We want the biaxial strain in its plane at which ZnO (single layer) has a band gap of 0.739 eV, within 0.004 eV. To find it, runs are made with PBEsol in Quantum ESPRESSO. The choice of settings is limited to 0, +0.75, +1.5 and +3 %, and no further values can be calculated.

Starting at +3 %, we obtain 0.677 eV. With the first run already at an end of the range and its value too low, there was just one direction left to go. Moving that way to +0.75 % gave 0.742 eV. Since this is close enough to 0.739 eV, the search ends at this point. Between the runs, the value should equal 0.739 eV exactly at about +0.854 %, by interpolation.